### Lattice parameter c of HfNbSe4 (P2/m) as a function of pressure

The pressure required for HfNbSe4 (P2/m) to have a lattice parameter c of 6.1790 Å, within a tolerance of 0.0060 Å, is found through a series of r2SCAN+D3(BJ) calculations in VASP 6.6.1. Runs can be carried out at 0, 1, 2, 3 and 4 GPa, and at no other setting.

Starting at 0 GPa, the calculation returns 6.2668 Å.
It is known that pressure usually shortens the lattice parameters. As the result so far is too high, the search moves to 1 GPa, where the value is 6.2360 Å.
The last two runs, joined by a straight line, point to roughly 2.9 GPa. At 3 GPa, the closest setting that can be used, the result is 6.1808 Å.
This value lies within the tolerance of the target, so the search stops here.